The question here is which strain along [010] under uniaxial stress sets the volume per atom of TiNbSi2Ge2 (C2) to 14.955 Å³, within 0.010 Å³, and we answer it with r2SCAN calculations in VASP. The available settings are -2.4, -1.6, -0.8 and 0 %, and no others.

Our first run uses 0 % and returns 15.140 Å³. The value so far is too high. Since stretching a crystal usually gives it more volume, the next run moves to -0.8 %, which gives 15.045 Å³. The last two runs, joined by a straight line, point to about -1.56 %. At -1.6 %, the nearest available setting, the result is 14.950 Å³. The value falls within the tolerance, and the search concludes here.